Among 12 crystals that contain aluminium, I looked for one with a formation energy of -0.57 eV/atom (within 0.03 eV/atom), calculating candidates one by one with PBE in VASP. For each candidate, the volume per atom from earlier calculations is as follows.

```
candidate    structure  volume per atom (Å³)
MgAlIn3CdS8        R3m                 22.46
LiAlSn2P4          I-4                 23.42
Na3Al9FeSi5      P-62m                 17.59
NdAl4Co           Pmma                 17.76
ScAl3In2N6        P3m1                 13.05
Al2GaInAsP3       Ima2                 22.80
DyMnAl3         P4/mmm                 17.84
AlSn              C2/m                 23.32
Al5Sb2As3           C2                 26.04
ScAlNi            Amm2                 15.62
AlInBiP           P3m1                 29.22
AlIn5P6          P-4m2                 25.40
```

Among crystals that contain aluminium, a larger volume per atom has generally gone together with a higher formation energy in earlier results. The selection here is guided accordingly.

The first candidate is AlSn, with a calculated formation energy of 0.15 eV/atom.

The value is too high. Moving to a smaller volume per atom, the next candidate was ScAlNi, with 15.62 Å³, and it gave -0.59 eV/atom.

That matches the target of -0.57 eV/atom, so this crystal is the one looked for.